## Crystals that contain barium: matching a target effective hole mass

Among 11 crystals that contain barium, one with an effective hole mass of 0.742 mₑ is sought. The tolerance is 0.060 mₑ. Candidates are calculated one after the other with PBEsol in GPAW.

The table below shows the band gap for each candidate. These values come from earlier calculations.

```
candidate	band gap (eV)
Ba2SiGeF12 (C2/m)	6.0
BaCl2 (Pnma)	4.9
BaSrO4 (C2/m)	2.5
BaSnNCl (R3m)	1.5
BaAg2GeS4 (I-42m)	0.5
BaSr3Sn4O8 (P1)	1.6
BaZrAl2O6 (P4/mmm)	1.7
BaMgSe2 (R-3m)	1.6
Ba3ReH7 (P6_3/mmc)	0.3
BaZrSi2O7 (Imma)	2.1
Ba3As2S8 (P-3m1)	0.8
```

The candidates are crystals that contain barium. For such crystals that contain barium, earlier results link a larger band gap with a larger effective hole mass in most cases. The choice relies on this link. A first calculation for BaZrSi2O7 gives 1.083 mₑ. That is too high. The next candidate has a smaller band gap. It is BaSnNCl, with a band gap of 1.5 eV. It gives 0.721 mₑ. It matches the target of 0.742 mₑ. The search stops after two runs.